The aim is to find the pressure at which the lattice parameter c of KBrO3 (R3m) reaches 8.042 Å, within 0.060 Å. This is determined by a series of PBEsol calculations in VASP 6.6.1. Calculations are available only at the following settings: 0, 1.5, 3 and 4.5 GPa.

Starting at 1.5 GPa, one obtains 7.895 Å.

So far the value is too low. It is known that pressure usually shortens the lattice parameters. The search therefore moves to 0 GPa, and the result is 8.209 Å.

The adjacent settings 0 GPa and 1.5 GPa enclose the target of 8.042 Å between their results, and no further setting lies between them. Neither result is within the tolerance. The closest result is that of 1.5 GPa, 7.895 Å, and a straight line between the two reaches the target near 0.8 GPa.